## Finding the share of As replaced by Sb that gives AlInAsP (P3m1) a chosen density

Calculations with PBE in GPAW 26.7.0 seek the share of As replaced by Sb at which the density of AlInAsP (P3m1) equals 4.241 g/cm³, within 0.010 g/cm³. The possible settings are 0, 33.3, 66.7 and 100 %. Values between them were not calculated.

At 0 %, the first result is 4.143 g/cm³. A result that is too low at an extreme setting leaves settings on one side only. The search therefore continued with 66.7 %. This run gave 4.326 g/cm³. The last two runs define a straight line. It meets the target at about 36 %. The next run is at 33.3 %, the nearest setting. The result is 4.243 g/cm³. The value is within the tolerance of the target, so the search stopped.

The runs are collected in the table below. They are listed in the order in which they were carried out.

```
share replaced (%)  density (g/cm³)
0                             4.143
66.7                          4.326
33.3                          4.243
```